# Pressure needed for a given entropy at 298 K in PtS (P4_2/mmc)

For PtS (P4_2/mmc), the pressure is sought at which the entropy at 298 K comes to 28.41 J/(K·mol of atoms) (within 0.06 J/(K·mol of atoms)). The runs use PET-OMAD-S in UPET 0.3.1. Only the settings 0, 2.5, 5, 7.5 and 10 GPa are available for runs.

First run: 5 GPa, giving 29.12 J/(K·mol of atoms). The value is above the target, but one run cannot show the direction. At 7.5 GPa the result is 28.71 J/(K·mol of atoms). A straight line through the last two runs reaches the target at about 9.3 GPa. The nearest available setting is 10 GPa, which gives 28.42 J/(K·mol of atoms). This lies within the tolerance of the target, so no further run is needed. Total: three runs.

Summary of all runs, in chronological order:

```json
[
  {"pressure (GPa)": 5, "entropy at 298 K (J/(K·mol of atoms))": 29.12},
  {"pressure (GPa)": 7.5, "entropy at 298 K (J/(K·mol of atoms))": 28.71},
  {"pressure (GPa)": 10, "entropy at 298 K (J/(K·mol of atoms))": 28.42}
]
```